Here I try to find, out of 11 crystals of space group P-6m2 that contain carbon, one whose longitudinal speed of sound is 7.4 km/s within 0.1 km/s. Each candidate is calculated separately with PBEsol in the unnamed code. From earlier calculations, I already have the volume per atom for every candidate:

```
candidate,volume per atom (Å³)
TaRuWC,13.11
ZrTaAlC,15.36
Ta2NbCN2,10.83
TiMo2CN2,9.81
Mo2AlC,12.88
Nb4VC2N3,10.47
NbAlMoC,13.68
Mo2SiC,12.28
V2W3C5,9.82
TaMoC2,10.70
AlMoC2,11.37
```

I chose candidates with this in mind: among crystals of space group P-6m2 that contain carbon, earlier results show that the longitudinal speed of sound is mostly lower where the volume per atom is larger.

Starting with TaRuWC, I obtain a longitudinal speed of sound of 5.7 km/s. To bring the value up, I pick TiMo2CN2, with a smaller volume per atom (9.81 Å³), and get 9.2 km/s. A linear estimate from the last two results points to a volume per atom near 11.51 Å³. The closest remaining candidate is AlMoC2, at 11.37 Å³, which gives 8.1 km/s. The last two results, joined by a straight line, suggest a volume per atom of about 12.36 Å³. I take Mo2SiC (12.28 Å³) as the nearest candidate left and get 7.9 km/s. That is too high, so I take a crystal with a larger volume per atom next: Mo2AlC, with 12.88 Å³. It gives 7.3 km/s. So this crystal is the one I was looking for, found after five runs.